The question here is which pressure brings the volume per atom of Si5SnC6 (P3m1) to 10.900 Å³, within 0.020 Å³. We answer it with PBEsol calculations in the unnamed code. The choice is limited to the settings that can actually be calculated, namely 0, 1.5, 3, 4.5 and 6 GPa.

The first run, at 0 GPa, gives 11.210 Å³. The value so far is too high. Since pressure lowers the volume per atom, the next setting to try is 1.5 GPa, which gives 11.128 Å³. Drawing a straight line through the last two results puts the target near 5.7 GPa. We take 6 GPa, the closest setting on offer, and get 10.899 Å³. With this result inside the tolerance, the search is complete after three runs.